**Determination of the pressure that gives ReWS4 (P-6m2) a specified lattice parameter c**

The aim is to determine at which pressure the lattice parameter c of ReWS4 (P-6m2) reaches 11.787 Å, within 0.030 Å. This is addressed with calculations at the rev-vdW-DF2 level in VASP 6.6.1. Calculations are available only at 0, 2, 4 and 6 GPa.

Initially, a run is made at 0 GPa. It returns 12.206 Å.

Pressure usually shortens the lattice parameters, as is known. As the value so far is too high, the search continues with 4 GPa, which produces 11.805 Å.

This satisfies the tolerance. The search therefore ends, having required two runs in total.